Calculations with rigid-ion Morse in LAMMPS 22 Jul 2025 were used to determine at which pressure the lattice parameter b of Si2GeSnO8 (Immm) comes to 6.0695 Å, within 0.0040 Å. Runs are available at 0, 3, 6, 9 and 12 GPa and at no other settings, which means the setting in question can only be one of these.

The search begins at 0 GPa, where the result is 6.0916 Å. It is known that pressure usually shortens the lattice parameters. With the current value too high, this pointed the search toward 3 GPa, and the run there gave 6.0709 Å. That is close enough to 6.0695 Å to fall within the tolerance, and no further runs were needed.